Search for the biaxial strain in the (001) plane that brings the volume per atom of BaZr2PbO6 (Amm2) to 14.2 Å³, within 0.1 Å³. The values are calculated with PBEsol in Quantum ESPRESSO. Only the following settings are available: -2.4, -1.2, 0, +1.2 and +2.4 %.

Start at 0 %. Result: 14.5 Å³. Because stretching a crystal usually gives it more volume and the current value is too high, the next setting to try is -1.2 %. This yields 14.4 Å³. From the last two runs, a straight line puts the target at about -3.6 %. At -2.4 % the value is 14.2 Å³. The tolerance is met. The search stops here.

The following table gives each run in the order it was made.

| strain (%) | volume per atom (Å³) |
|---|---|
| 0 | 14.5 |
| -1.2 | 14.4 |
| -2.4 | 14.2 |